## Dependence of the minimum optical phonon frequency of Ni3Pt (Cu3Au type) on the pressure

At what pressure does the minimum optical phonon frequency of Ni3Pt (Cu3Au type) come to 153.98 cm⁻¹, within 0.50 cm⁻¹? To find out, calculations were run with PET-OMat-S in UPET. Calculations are available only at the settings 0, 2, 4, 6 and 8 GPa.

The search begins at 0 GPa, where the result is 152.84 cm⁻¹.

The result of the first run, made at an end of the range, is too low. Only settings on one side are left, and 2 GPa comes next, giving 154.24 cm⁻¹.

The result falls within the tolerance, which ends the search after two runs.

If the results are interpolated, the setting that gives exactly 153.98 cm⁻¹ is about 1.63 GPa.